You vary the biaxial strain in the (11-20) plane for In3Ni2 (P-3m1) until its volume per atom comes to 17.059 Å³ within 0.010 Å³. The calculations run in SIESTA with LDA. Only the settings 0, +0.5, +1 and +1.5 % are available for runs.

The first run, at 0 %, gives 16.880 Å³.

So far the result is too low. We know that stretching a crystal usually gives it more volume. This tells us which side to search, and the next run uses +1 %, which gives 17.061 Å³. That meets the target within the tolerance. The search ends here, after two runs.